Among 12 crystals of space group Cm, I searched for one whose band gap is 0.354 eV to within 0.060 eV. Each candidate was calculated separately with LDA in GPAW 26.7.0. I took the structures from an earlier relaxation at the r2SCAN level.

For every candidate, the mean atomic mass was known beforehand. It is listed below.

```
candidate      mean atomic mass (u)
Y2Sc2AlInN6                   41.13
ZrSi2GeO8                     29.00
Ga3SbAs2                      80.13
Al4GaB3As8                    50.59
Al4GaB3Sb8                    74.01
Al4GaB3P8                     28.62
Ga4In2As3P3                   68.85
Ge3Sb2Te3SeS2                 89.75
Cu2SnS3                       57.00
VMn3Al2B4                     31.30
Al2InAsP2                     50.94
YScIn2N4                      52.44
```

I guide the choice by a trend seen in earlier results for crystals of space group Cm: those with a higher mean atomic mass mostly have a smaller band gap.

My first calculation was for YScIn2N4. It gave 1.113 eV. Since the value exceeds the target, I took Ga4In2As3P3, whose mean atomic mass is higher at 68.85 u. The result was 0.323 eV. That matches the target of 0.354 eV within the tolerance, so this is the crystal I was after.